Using PBE in VASP, I searched for the biaxial strain in the (001) plane at which Hf2AlNi2 (P4/mbm) has a density of states near the Fermi level of 0.703 states/eV per atom, within 0.005 states/eV per atom. Calculations are possible at -0.8, 0, +0.8 and +1.6 % only, and at no other setting.

My first run was at 0 %, and the result is 0.665 states/eV per atom. This is below the target. To learn which way to go, I made a second run at -0.8 % and obtained 0.702 states/eV per atom. With this result the search is finished, after two runs in total.